# A beginner's guide to choosing among crystals that contain iridium by density

Our question: among 11 crystals that contain iridium, which one has a density of 4.78 g/cm³, to within 0.50 g/cm³? Each candidate is calculated separately with PBE in VASP. Here is the mean atomic mass of each candidate, known before the search begins.

```
candidate         structure  mean atomic mass (u)
Rh2Ir                P6/mmm                132.68
Ir2Ru                 P-6m2                161.84
IrAs7                P6/mmm                 89.58
CoIr                WC type                125.58
IrRu3Si               Pm-3m                104.70
IrSi2Ge2             P3_121                 78.73
LaIrB3                 I4mm                 72.71
Cu3AgPd4Pt2Ir2           P1                124.90
PtIr2           cubic Laves                193.17
PdIr3B                Pm-3m                138.78
IrSi4Ge2              P-3m1                 64.26
```

For crystals that contain iridium, earlier results suggest that a higher mean atomic mass usually goes with a higher density. This helps us decide which candidate to try.

First up is Rh2Ir, for which we obtain 15.21 g/cm³.

The result is above the target. Following the rule of thumb, we move to a lower mean atomic mass and choose IrSi4Ge2 (64.26 u), which gives 5.22 g/cm³.

This crystal matches the target closely enough, and the search is complete.